**Finding the share of Pb replaced by Sn at which Pb4TeSe2S (Pmmm) reaches a set density**

Using PBEsol in VASP, runs at several settings of share of Pb replaced by Sn are made until the density of Pb4TeSe2S (Pmmm) lies within 0.1 g/cm³ of 7.3 g/cm³. At settings other than 0, 25, 50, 75 and 100 %, no runs are possible.

The first run, at 75 %, gives 6.7 g/cm³. That is too low, and one run alone does not show which way to go, so a second run is made at 100 %. It gives 6.2 g/cm³. Drawing a straight line through the last two results puts the target at about 45 %, so 50 % is run next and gives 7.2 g/cm³. The search therefore ends here, after three runs, with a result close enough to 7.3 g/cm³.